Using Quantum ESPRESSO with LDA, we go through 9 crystals of space group P-43m, one at a time, to find a band gap of 4.77 eV within 0.20 eV. All calculations start from structures relaxed earlier with r2SCAN.

We already have the mean atomic mass for all candidates, as listed below.

| candidate | mean atomic mass (u) |
|---|---|
| Zn3CdTe4 | 102.37 |
| Al4SbAs3 | 56.81 |
| Ta3SiGe4 | 107.68 |
| In4Sb3N | 104.82 |
| Ca4Cl5F3 | 32.88 |
| Na3CaYS4 | 36.24 |
| Ga4Sb3N | 82.27 |
| Sr4Cl5F3 | 48.73 |
| Al4Sb3N | 60.90 |

Earlier results give us a hint for crystals of space group P-43m. Those whose mean atomic mass is higher mostly have a band gap that is smaller, so we pick candidates with that in mind. First up is Na3CaYS4. Its band gap is 2.78 eV. That is too low, so the next candidate should have a lower mean atomic mass: Ca4Cl5F3, with 32.88 u. It gives 4.77 eV. That lies close enough to 4.77 eV, so this is the crystal the search was meant to find.